The task was to find which of 16 crystals that contain tellurium has a maximum zone-centre phonon frequency without LO shift of 466.49 cm⁻¹, within 10.00 cm⁻¹. The maximum zone-centre phonon frequency without LO shift was calculated for one candidate at a time with PET-MAD-S 1.6 in UPET 0.3.1.

Earlier calculations had given the following values of mean nearest-neighbour distance for the candidates.

```
candidate	mean nearest-neighbour distance (Å)
MoTeO6 (Cmmm)	1.894
AlInCdTe4 (I-4)	2.693
Mg2Hg2TeSe3 (Cm)	2.637
Na2V3TeS6 (P-62m)	2.451
PtReTe2S2 (Imm2)	2.468
Be5HgTe6 (Cm)	2.476
LiInTe2 (P3m1)	2.730
HgPbTe2 (R-3m)	3.135
Zn2Hg3Te4Se (Imm2)	2.659
WTeS6 (P4/mmm)	2.364
ZnAu2GeTe2Se2 (P1)	2.471
YCuTe2 (I-42d)	2.704
In2TeS2 (I4/mmm)	2.852
Hg5Te4S (R3m)	2.759
Zn4TeSeS2 (P3m1)	2.394
GeSb2Te2Se2 (I-4m2)	2.905
```

Previous results for crystals that contain tellurium had shown that a larger mean nearest-neighbour distance was mostly accompanied by a lower maximum zone-centre phonon frequency without LO shift, and the next pick was based on this. A first calculation for Hg5Te4S returned 237.70 cm⁻¹. With the result too low, the search moved to a smaller mean nearest-neighbour distance: Na2V3TeS6 (2.451 Å), which gave 464.45 cm⁻¹. The result met the target of 466.49 cm⁻¹ within the tolerance, so this was the crystal being sought.